### Finding the strain along [0001] under uniaxial stress at which YAlIn2O6 (R3) reaches a given volume per atom

At what strain along [0001] under uniaxial stress does the volume per atom of YAlIn2O6 (R3) reach 11.927 Å³, within 0.007 Å³? To be settled by SCAN calculations in VASP 6.6.1. We are restricted to -0.8, 0, +0.8 and +1.6 %. Any other setting cannot be run.

First run at 0 %: 11.972 Å³. The result is too high, and stretching a crystal usually gives it more volume. Moved to -0.8 % accordingly, which gives 11.923 Å³. That meets the target of 11.927 Å³ within tolerance. No further runs needed. An interpolation between the runs puts the exact value of 11.927 Å³ at about -0.735 %.